We search 13 crystals of three elements for one with a band gap of 2.34 eV within 0.20 eV, calculating band gap with r2SCAN0 in VASP 6.6.1 for one candidate at a time. Crystal structures were relaxed beforehand with PBEsol.

The following table lists the known mean atomic mass of each candidate.

| candidate | mean atomic mass (u) |
|---|---|
| Ti3GeO8 (Cmmm) | 28.69 |
| GaAlN2 (P3m1) | 31.18 |
| CaMg2Bi2 (P-3m1) | 101.33 |
| InAlSb2 (P-4m2) | 96.33 |
| BaCaF4 (R-3m) | 42.23 |
| ZrSiC2 (R3m) | 35.83 |
| Si2SnC3 (P3m1) | 35.15 |
| Si3GeO8 (Pmmm) | 23.74 |
| ScTaO4 (Cmmm) | 48.32 |
| ZrCoBi (half-Heusler) | 119.71 |
| ScPtSb (half-Heusler) | 120.60 |
| Sc3GaN4 (Cmmm) | 32.58 |
| Mg3CdO4 (P-43m) | 31.17 |

The selection is guided by earlier results for crystals of three elements: in these, the band gap mostly falls as the mean atomic mass rises.

The first candidate, GaAlN2, gives a band gap of 5.25 eV. This is above the target, so the next candidate has a higher mean atomic mass: InAlSb2, with a mean atomic mass of 96.33 u. It gives 2.19 eV. InAlSb2 meets the target with 2.19 eV (target 2.34 eV), after two runs.